## A search of crystals of space group I422 for a prescribed transverse speed of sound

The target is a transverse speed of sound of 2.991 km/s, with a tolerance of 0.080 km/s, and the candidates are 10 crystals of space group I422. Their transverse speed of sound is calculated individually with PET-OMAD-S in UPET. The following table lists the candidates together with their mean nearest-neighbour distance, taken from earlier calculations.

```
candidate  mean nearest-neighbour distance (Å)
In4CuAg                                  2.817
InTlAg2I4                                3.008
PtRhPb4                                  2.919
AuRhPb4                                  2.947
Ta4BC                                    2.428
ZnAl4Pd                                  2.599
V10SiPbB4                                2.180
AuPdPb4                                  2.975
KNaAl2Te4                                2.841
HgRhPb4                                  2.983
```

Among crystals of space group I422, a larger mean nearest-neighbour distance has mostly gone with a lower transverse speed of sound in earlier results, and the choice is made accordingly. In4CuAg is calculated first and gives 1.400 km/s. The value lies below the target. Choosing a smaller mean nearest-neighbour distance, the next candidate is Ta4BC at 2.428 Å, giving 3.047 km/s. With this result the search among the crystals is complete, after two runs.